### Searching over the strain along [110] under uniaxial stress for a chosen volume per atom of BAs (zinc blende)

The question is at which strain along [110] under uniaxial stress the volume per atom of BAs (zinc blende) reaches 13.375 Å³, within 0.010 Å³. I answered it with calculations using PBEsol in GPAW. The available runs are at -2.25, -1.5, -0.75 and 0 %, and computing at any other setting was not possible.

A first run at 0 % yields 13.604 Å³.

Given that stretching a crystal usually gives it more volume and that the result is too high, −1.5 % is next. That run returned 13.457 Å³.

Linearly, the last two runs point to about −2.34 %. I used −2.25 %, the nearest setting, and got 13.382 Å³.

Close enough: the result is within tolerance, and three runs were needed in total.